Among 14 crystals of two elements, one is sought whose linear thermal expansion coefficient at 300 K equals 5.1 ×10⁻⁶/K, to within 0.5 ×10⁻⁶/K. Candidates are calculated one after another with LDA, using Quantum ESPRESSO 7.5. Previous calculations have established the bulk modulus of each candidate, and these values are summarized in the table.

```
candidate            bulk modulus (GPa)
SrCl2 (fluorite)                  44.23
BeTe (zinc blende)                64.53
Li2O (antifluorite)               94.20
AlNi (CsCl type)                 184.30
CoSi2 (fluorite)                 203.91
SrS (rock salt)                   58.65
BAs (zinc blende)                147.36
NbMo (CsCl type)                 244.22
TiH2 (I4/mmm)                    158.05
ZnTe (zinc blende)                57.16
YSe (rock salt)                   93.97
SrTe (rock salt)                  39.43
GeC (zinc blende)                194.97
BaS (rock salt)                   51.08
```

Earlier results for crystals of two elements show that those with a higher bulk modulus mostly have a smaller linear thermal expansion coefficient at 300 K, and this tendency guides the choice of candidates.

The search begins with BeTe, for which the calculation gives 7.0 ×10⁻⁶/K.

The value lies above the target. The next candidate is therefore YSe, with a higher bulk modulus of 93.97 GPa, and its calculation yields 11.5 ×10⁻⁶/K.

The calculation for YSe departs from the target rather than approaching it. This indicates that other factors besides the bulk modulus play a part. The search goes on. Since the value exceeds the target, the search turns to a crystal with a higher bulk modulus, namely AlNi (184.30 GPa). The result is 11.5 ×10⁻⁶/K.

As the result is too high, NbMo is chosen next, its bulk modulus of 244.22 GPa being higher. It produces 5.2 ×10⁻⁶/K.

With this value the search is complete, as this crystal meets the requirement.